# Biaxial strain in the (001) plane needed for Co2NiSi6 (I4/mmm) to reach a target volume per atom

The objective was a volume per atom of 12.99 Å³ (tolerance 0.02 Å³) for Co2NiSi6 (I4/mmm), adjusted through the biaxial strain in the (001) plane. Runs were done in UPET with PET-OMat-S. The available runs covered -2, -1, 0, +1 and +2 %, and nothing in between or beyond.

A first calculation at -1 % returned 12.79 Å³.

It was known that stretching a crystal usually gives it more volume. As the current value was too low, the search moved to +1 %, which gave 12.98 Å³. The target of 12.99 Å³ was met at +1 %, with 12.98 Å³, after two runs.